At which biaxial strain in the (100) plane does the volume per atom of TaNb2Ru9 (Cmmm) come to 14.1 Å³, within 0.1 Å³? I tried to answer this with PBEsol calculations in VASP. The settings available to me were limited to -0.8, 0, +0.8 and +1.6 %.

I started at 0 % and got 14.3 Å³. So far the value was too high. It is well established that stretching a crystal usually gives it more volume, so the next setting to try was −0.8 %, and it gave 14.1 Å³. That is close enough to the target of 14.1 Å³, so the search ends after two runs.